Sought: a crystal, out of 10 crystals of space group P4mm, whose effective hole mass is within 0.04 mₑ of 0.73 mₑ. Method: PBEsol. Program: VASP 6.6.1. One candidate per run.

The band gap of each candidate, known from earlier calculations, is listed below.

| candidate | band gap (eV) |
|---|---|
| TiGeO3 | 1.50 |
| TiPbSeO2 | 0.92 |
| HfSnO3 | 1.32 |
| NaNbO3 | 1.69 |
| Cs2LiInCl4 | 2.90 |
| Zr2SnPb3O9 | 2.26 |
| Hf2SnPb3O9 | 2.33 |
| Na2Zn2SeC | 0.52 |
| Rb2Mg2SbP | 1.06 |
| Ti2SnPb3O9 | 1.62 |

For crystals of space group P4mm, earlier results indicate that the effective hole mass is mostly larger when the band gap is larger. This is used to select candidates.

Starting with HfSnO3 gives 0.50 mₑ.

Below target, so the next choice is Ti2SnPb3O9, with a larger band gap of 1.62 eV. It yields 0.57 mₑ.

By a linear estimate, the target corresponds to a band gap of roughly 2.31 eV. Of those left, Hf2SnPb3O9, at 2.33 eV, is the closest and yields 0.72 mₑ.

With a deviation from 0.73 mₑ inside the tolerance, this crystal is the one sought.